Question: at which biaxial strain in the (0001) plane does the maximum zone-centre phonon frequency without LO shift of InN (wurtzite) reach 581.6 cm⁻¹, within 1.0 cm⁻¹? Calculations with PBEsol in GPAW 26.7.0 answer it. The set of possible settings is fixed. It consists of -2.25, -1.5, -0.75 and 0 %.

The search begins at −0.75 %, with a result of 573.7 cm⁻¹. This is too low. One run does not show the direction. A second run at 0 % gives 565.3 cm⁻¹.

From the last two runs, a straight line puts the target at about −1.46 %. At −1.5 % the value is 582.1 cm⁻¹. That meets the tolerance, and the search stops after three runs.